This search covers 12 crystals that contain manganese. The target is a shear modulus of 85 GPa, with a tolerance of 2 GPa, and I calculate the candidates singly with MACE-MPA-0 in MACE. The table below gives the volume per atom of each candidate, as known from earlier calculations.

```
candidate	volume per atom (Å³)
Mn2Fe3Co3 (Pmmm)	11.6
Ti2MnFe9N3 (P-3m1)	10.7
MnFeNi2PdPt3 (Amm2)	13.9
MnCo3Si3Pb (R3)	13.0
Mn2TeSe (P-6m2)	21.8
Mn2Pt3Ir3B2 (P4mm)	14.0
MnNi2Sn (Heusler)	14.0
MnPt3O8 (C2/m)	11.1
MnCd3S4 (Pmm2)	25.2
MnFePdPt (P4mm)	14.7
MnCoSeC (Pmn2_1)	12.3
MnCoRuSi (F-43m)	12.2
```

To choose the next candidate, I relied on earlier results for crystals that contain manganese: in these, a larger volume per atom mostly comes with a lower shear modulus.

I started with MnCd3S4. Its shear modulus comes out as 15 GPa. The value is too low. So the next pick is MnFeNi2PdPt3, whose volume per atom is smaller, at 13.9 Å³. It gives 85 GPa. This crystal meets the target of 85 GPa, and I stopped the search here.